Search for the share of W replaced by Mo that sets the density of HfWN2 (P-6m2)

Using PBEsol in Quantum ESPRESSO 7.5, runs at several settings of the share of W replaced by Mo are made until the density of HfWN2 (P-6m2) lies within 0.200 g/cm³ of 15.163 g/cm³. The available settings are limited to 0, 33.3, 66.7 and 100 %.

We start at 100 %, which gives 11.889 g/cm³. The value from the first run, at the end of the range, is too low. The search therefore continues on the one remaining side with 33.3 %, which yields 14.138 g/cm³. A linear estimate from the last two runs places the target near 3 %. The closest setting that can be run is 0 %, and it gives 15.245 g/cm³. This run is within the tolerance, and the search concludes after three runs.